The mean nearest-neighbour distance of Ba3ZrTi2O9 (Pmm2) as a function of pressure: locating the target

We want the pressure at which the mean nearest-neighbour distance of Ba3ZrTi2O9 (Pmm2) comes to 2.119 Å, give or take 0.002 Å, and we are finding it with PBE in CP2K 2026.2. For now, the set of settings we can run is limited to 0, 4, 8 and 16 GPa.

We started at 0 GPa and got 2.138 Å. So far the result is too high. Since pressure usually brings the atoms closer together, we moved to 4 GPa next, and that gave 2.129 Å.

Drawing a straight line through the last two results puts the target near 8.4 GPa. We ran the closest available setting, 8 GPa, and got 2.120 Å. We are now within the tolerance of the target, so no further runs are needed. In total the search took three runs.